**Finding a target shear modulus among crystals that contain lanthanum**

Target: a shear modulus of 17 GPa ± 3 GPa, among 13 crystals that contain lanthanum. Each shear modulus is calculated individually with r2SCAN in the unnamed code. The formation energy of each candidate is known from earlier calculations:

```
candidate	structure	formation energy (eV/atom)
KLaSn2O6	Pmm2	-2.370
La4Bi3Sb	Pm-3m	-1.367
LaAs	rock salt	-1.848
LaLuAl2O6	P-3m1	-3.395
LaSc2N3	P-3m1	-1.799
LaCu2	P6/mmm	-0.200
LaZnSbO	P4/nmm	-1.944
La4Se3S	Pm-3m	-2.295
KLaSn2O6	Fm-3m	-2.284
La4Pt4BiSb3	P-43m	-1.264
LaGa2Ag3O6	C2/m	-1.648
LaY2H6F3	R-3m	-1.833
LaTaSi2O8	I-4m2	-3.079
```

For crystals that contain lanthanum, earlier results link a higher formation energy to a lower shear modulus in most cases. This trend guides which candidate is tried next.

We start with LaAs. Its shear modulus comes out as 44 GPa. Too high. The next candidate, La4Pt4BiSb3, has a higher formation energy of -1.264 eV/atom and gives 30 GPa. The result is above the target. We move to a higher formation energy and try LaCu2 (-0.200 eV/atom), which gives 17 GPa. This crystal matches the target of 17 GPa, and the search ends after three runs.